The target is a density of 8.42 g/cm³ for Nb (bcc), within 0.01 g/cm³. The setting to vary is biaxial strain in the (001) plane. Each run uses r2SCAN in the unnamed plane-wave code. The settings at which a calculation may be performed are restricted to 0, +0.8, +1.6 and +2.4 %.

The first result is 8.57 g/cm³. It comes from the run at 0 %. So far the result was too high. It is known that stretching a crystal usually lowers its density. That pointed to +1.6 % as the next setting. The run gave 8.46 g/cm³. Draw a straight line through the last two results. It meets the target near +2.18 %. The closest setting is +2.4 %, which gives 8.42 g/cm³. The value is close enough to the target. No further runs are needed.